Choice of a crystal among crystals that contain cadmium by refractive index

Of 12 crystals that contain cadmium, one is sought whose refractive index comes to 2.446, within 0.040. Each candidate is calculated in turn with PBEsol in Quantum ESPRESSO 7.5.

Earlier calculations give the band gap of each candidate:

| candidate | structure | band gap (eV) |
|---|---|---|
| CsKCd2Cl6 | Fm-3m | 1.66 |
| Zn3CdF8 | C2/m | 3.04 |
| Mg3CdS4 | P-43m | 2.60 |
| ZnCdF4 | Cmmm | 2.87 |
| K6ZnCdH10 | I-42m | 3.44 |
| Ga2CdS4 | I-4 | 2.16 |
| MgCd2C3N6 | C2/m | 2.42 |
| CdPb3F8 | Pm-3m | 4.11 |
| MgZn2Cd3S6 | P3m1 | 1.34 |
| BeCd3SeS3 | R3m | 1.45 |
| RbKCd2F6 | Fm-3m | 2.94 |
| CdSO4 | I-4 | 3.65 |

For crystals that contain cadmium, earlier results link a larger band gap to a lower refractive index in most cases. The choice of the next candidate follows this trend.

For the first candidate, CsKCd2Cl6, the refractive index comes out as 1.860.

Since the value lies below the target, MgZn2Cd3S6 is chosen next for its smaller band gap of 1.34 eV. It yields 2.425.

This crystal meets the target of 2.446 within the tolerance and is the one that was looked for.